# A search for a wanted maximum zone-centre phonon frequency without LO shift among crystals of space group R-3m

The task is to find, among 8 crystals of space group R-3m, a crystal with a maximum zone-centre phonon frequency without LO shift of 356.7 cm⁻¹. The tolerance is 10.0 cm⁻¹. The calculations use MACE-MPA-0 in MACE, one candidate at a time. For each candidate, earlier calculations provide the bulk modulus. The table collects these values.

| candidate | bulk modulus (GPa) |
|---|---|
| AgSnBi | 28.3 |
| FeCo6 | 169.9 |
| Zr2HfNbO8 | 251.7 |
| Zr2TiMo2N5 | 244.6 |
| Zr5P3C2 | 163.5 |
| Li4AlAgAu2 | 52.9 |
| GaAuS2 | 76.3 |
| Li2Mg4CoAu | 48.1 |

Earlier results for crystals of space group R-3m show a pattern. Those with a higher bulk modulus mostly have a higher maximum zone-centre phonon frequency without LO shift. This guides our choice among them.

The first candidate is Li4AlAgAu2. Its maximum zone-centre phonon frequency without LO shift comes out at 399.6 cm⁻¹. This result is too high. A crystal with a lower bulk modulus is tried next. That is AgSnBi, with a bulk modulus of 28.3 GPa. It gives 139.8 cm⁻¹. A straight line through the last two results puts the target at a bulk modulus of about 48.8 GPa. Among the remaining candidates, Li2Mg4CoAu comes nearest, at 48.1 GPa. It gives 351.5 cm⁻¹. The result lies within the tolerance. So this is the crystal sought.